At which pressure does the mean nearest-neighbour distance of SiGeC (Ima2) come to 1.866 Å, to within 0.003 Å? This question is addressed through r2SCAN calculations carried out in GPAW 26.7.0. Calculations can be carried out only at the following settings: 0, 3, 6 and 9 GPa.

The initial run was made at 0 GPa and produced 1.872 Å. The value obtained so far is too high. Since pressure usually brings the atoms closer together, the next run was made at 6 GPa, which gives 1.848 Å. The target is bracketed by the runs at 0 GPa and 6 GPa. An intermediate setting, 3 GPa, gives 1.859 Å. The available settings do not permit a result within the tolerance. The results for 0 GPa and 3 GPa, which are adjacent, bracket the target of 1.866 Å without either falling inside the tolerance. The setting 0 GPa comes nearest, with 1.872 Å, and linear interpolation gives an estimate of about 1.4 GPa for the target.

The following table records each of these runs in the sequence in which it was performed.

| pressure (GPa) | mean nearest-neighbour distance (Å) |
|---|---|
| 0 | 1.872 |
| 6 | 1.848 |
| 3 | 1.859 |